### A target band gap among crystals that contain silicon

The search looks among 12 crystals that contain silicon for one with a band gap of 1.2 eV, within 0.2 eV. Each candidate is calculated in turn with PW91 in GPAW 26.7.0. The calculations used structures relaxed beforehand with LDA.

The table lists the candidates with their known mean atomic mass.

```
candidate    structure  mean atomic mass (u)
Si3Pb3C2          P3m1                    91
Si2GeSnC2         P3m1                    45
SiPbO4          Pmn2_1                    50
SiGeO4         P-42_1m                    27
Zr2SiN4             Pm                    38
Zr2Ni2SiGe3         Pm                    68
SiSe2O6         P2_1/c                    31
ZnSiN2             R3m                    30
TiSiC2          P6_3mc                    25
HfSiC2              Cm                    58
CaCdSi2O6         C2/c                    30
MnSi             P2_13                    42
```

Earlier results for crystals that contain silicon show that those with a higher mean atomic mass mostly have a smaller band gap. This trend guided the choice of candidates.

The first calculation, for Zr2Ni2SiGe3, gives 0.0 eV.

The result is below the target. So the next candidate has a lower mean atomic mass: SiPbO4, at 50 u. It gives 0.5 eV.

A linear estimate from the last two results gives a mean atomic mass of about 25 u. The closest remaining crystal is TiSiC2, at 25 u. Its result is 1.2 eV.

This crystal is therefore the one sought.